The question was which of 17 aluminium-doped crystals that contain sulfur has a maximum gap near the Fermi level of 0.84 eV, within 0.07 eV. We calculated the maximum gap near the Fermi level for one candidate at a time with PBEsol in GPAW. The table below lists the change in volume per atom of each candidate, taken from earlier calculations.

\begin{tabular}{lrrr}
\hline
candidate & crystal structure & defect & change in volume (\%) \\
\hline
Zn3P2S8 & P-4n2 & Al-doped, cell of 26 atoms & -0.31 \\
Pb3SeS2 & P-3m1 & Al-doped, cell of 36 atoms & -2.03 \\
Li2GePbS4 & I-42m & Al-doped, cell of 32 atoms & -0.26 \\
Cd2HgSe2S & Imm2 & Al-doped, cell of 30 atoms & -0.91 \\
ZnCd2HgS4 & P3m1 & Al-doped, cell of 32 atoms & -0.57 \\
Cd4Hg2SeS5 & P3m1 & Al-doped, cell of 36 atoms & -0.51 \\
Ga2CdS4 & I-4 & Al-doped, cell of 35 atoms & -0.08 \\
Cd4SeS3 & P3m1 & Al-doped, cell of 32 atoms & -0.32 \\
Zn6TeSeS4 & R3 & Al-doped, cell of 24 atoms & 1.50 \\
Zn3Cd3SeS5 & Cm & Al-doped, cell of 24 atoms & 1.83 \\
ZnCdSeS & Pmm2 & Al-doped, cell of 32 atoms & -0.02 \\
CdS & wurtzite & Al-doped, cell of 36 atoms & -0.37 \\
ZnS & wurtzite & Al-doped, cell of 36 atoms & 0.77 \\
Zn2Cd2SeS3 & P3m1 & Al-doped, cell of 32 atoms & -0.06 \\
Cd2SeS & P3m1 & Al-doped, cell of 36 atoms & -0.45 \\
GaCuS2 & I-42d & Al-doped, cell of 32 atoms & -0.25 \\
MgZn2CdS4 & R3m & Al-doped, cell of 32 atoms & 1.31 \\
\hline
\end{tabular}

Among aluminium-doped crystals that contain sulfur, a larger change in volume per atom had mostly gone with a larger maximum gap near the Fermi level in earlier results, and we chose candidates accordingly.

1. The search began with Al-doped Zn2Cd2SeS3. Its maximum gap near the Fermi level was 1.06 eV.
2. Too high. The next candidate, Al-doped Cd4SeS3, had a smaller change in volume per atom of −0.32 % and came out at 0.55 eV.
3. A linear estimate gave about −0.17 % for the change in volume per atom. The closest candidate left was Al-doped GaCuS2, with −0.25 %, and it came out at 0.81 eV.

That matched the target of 0.84 eV, and no further crystals were checked.